The pressure at which VWN2 (Pmm2) attains a prescribed density

The aim is to find the pressure at which the density of VWN2 (Pmm2) reaches 12.054 g/cm³ within 0.020 g/cm³. Each run uses PBEsol in VASP 6.6.1. Only the settings 0, 2.5, 5 and 10 GPa are available for calculation.

The first run, at 0 GPa, gives 11.763 g/cm³. The last result was too low. The relevant physical fact is that pressure raises the density. Accordingly, 2.5 GPa was chosen next. This run gave 11.840 g/cm³. Drawing a straight line through the last two runs gives about 9.4 GPa. At 10 GPa, the nearest available setting, the result is 12.063 g/cm³. This result matches the target of 12.054 g/cm³ within the tolerance. The search ends here, after three runs.